### Finding a wanted maximum zone-centre phonon frequency without LO shift among crystals of space group P-62m

I used PBEsol in the unnamed plane-wave code to find which of 12 crystals of space group P-62m reaches a maximum zone-centre phonon frequency without LO shift of 263.05 cm⁻¹. The tolerance was 8.00 cm⁻¹, and each run covered one candidate. From earlier calculations we have the mean nearest-neighbour distance for each candidate:

| candidate | mean nearest-neighbour distance (Å) |
|---|---|
| ThCs2F6 | 2.47 |
| ScIrSb | 2.72 |
| Zr6GeBi2 | 2.85 |
| BaF2 | 2.64 |
| Ta6As5P | 2.57 |
| ThK2F6 | 2.40 |
| AlAu5 | 2.82 |
| TaMo2N3 | 2.18 |
| ThRb2F6 | 2.43 |
| ThNa2F6 | 2.27 |
| Sc3Al3Ga2Ir | 2.65 |
| NiRu2 | 2.57 |

Earlier results for crystals of space group P-62m show that those with a larger mean nearest-neighbour distance mostly have a lower maximum zone-centre phonon frequency without LO shift. I used that to choose among the candidates. TaMo2N3 came first. Its maximum zone-centre phonon frequency without LO shift is 602.88 cm⁻¹. The value is too high. Next came AlAu5, with a larger mean nearest-neighbour distance of 2.82 Å. That gives 196.29 cm⁻¹. Joining the last two results with a straight line, the target falls at a mean nearest-neighbour distance of about 2.71 Å. Of the remaining crystals, ScIrSb is closest, at 2.72 Å. It gives 258.17 cm⁻¹. This is the one. The search among the crystals stops here.